Among 13 crystals of three elements, one is sought whose minimum direct gap equals 3.3 eV to within 0.2 eV. Calculations with HSEsol in VASP 6.6.1 are made for a single candidate at a time. Prior to these calculations, all structures had been relaxed using LDA. Each candidate's mean atomic mass is known beforehand and is given in the table below.

```
candidate,mean atomic mass (u)
Cd3SeS2 (P3m1),80
CsPbF3 (cubic perovskite),79
K2NiAs2 (Cmcm),57
Si4Ge3Sn (Pmm2),56
BaZrO3 (cubic perovskite),55
Ta3VO10 (Pm),54
NbAlO4 (P-4m2),31
Zn3TeS2 (P3m1),65
Zn6TeSe5 (R3),76
GaAlSb2 (P3m1),85
SiGeO4 (P2_1),27
CsLiO (P6_3/mmc),52
Ga3Sb2As (I-4m2),88
```

Previous results show a tendency, within crystals of three elements, for a higher mean atomic mass to go with a smaller minimum direct gap. This informs the order in which candidates are examined.

The search starts with Cd3SeS2, which gives 1.7 eV.

This is too low, so a crystal with a lower mean atomic mass comes next: Zn3TeS2, whose mean atomic mass is 65 u. It gives 1.3 eV.

The rule of thumb fails for Zn3TeS2, whose result lies further from the target, so the mean atomic mass cannot be all that matters. The search continues from here. With the value below the target, a candidate with a lower mean atomic mass is needed, and NbAlO4 (31 u) gives 3.6 eV.

Since the result is above the target, CsLiO is chosen next for its higher mean atomic mass of 52 u. Its result is 3.2 eV.

The result is within tolerance of the target, which identifies this as the crystal sought.